**Setting the lattice parameter a of HfO2 (P2_1/c) by adjusting the share of Hf replaced by W**

At what share of Hf replaced by W does HfO2 (P2_1/c) reach a lattice parameter a of 5.0944 Å, to within 0.0100 Å? Calculations with PBE in VASP answer this. The set of possible runs is fixed: 0, 25, 50, 75 and 100 %.

The first run, at 100 %, gives 4.8541 Å. The first setting tried sits at the edge of the range, and the result was too low. Only settings on one side are left to try. 75 % comes next and yields 5.0033 Å. A straight line through the last two runs reaches the target at about 60 %. The nearest available setting is 50 %, which gives 5.0632 Å.

The result moved towards the target without reaching it, so 0 %, further along, is next. It yields 5.1405 Å. A linear estimate from the last two runs gives about 30 %. The nearest setting we can use is 25 %, and it yields 5.0987 Å. This meets the target of 5.0944 Å within the tolerance, so no further runs are needed.